**Progress on finding a wanted Debye temperature among crystals of two elements**

This report follows a search among 15 crystals of two elements. The target is a Debye temperature of 610.00 K within 20.00 K, and we calculate each candidate with PBEsol in VASP 6.6.1. Earlier calculations provide the volume per atom of each candidate, listed below.

```
candidate    structure  volume per atom (Å³)
IrRu2        CdI2 type                13.597
Ta2C         CdI2 type                13.630
SiC3              Imm2                 8.051
Ta3B2           P4/mbm                12.401
Si2Ge             P3m1                20.839
ThCo2      cubic Laves                15.011
MnSi         CsCl type                10.595
Hg2Pb           P6/mmm                25.326
LiI          rock salt                25.704
NiSe         rock salt                14.728
BaSn              Cmcm                38.058
YSi               Cmcm                21.062
CrIr            P4/mmm                12.735
Ge3N4            I-43d                11.268
LuRu         CsCl type                17.798
```

Among crystals of two elements, a larger volume per atom mostly goes with a lower Debye temperature, according to earlier results. The search uses this to pick candidates.

We start with CrIr, which gives 495.97 K. Too low. We therefore turn to Ge3N4, whose volume per atom is smaller at 11.268 Å³, and obtain 617.84 K. This crystal is the one the search looks for, so it ends here.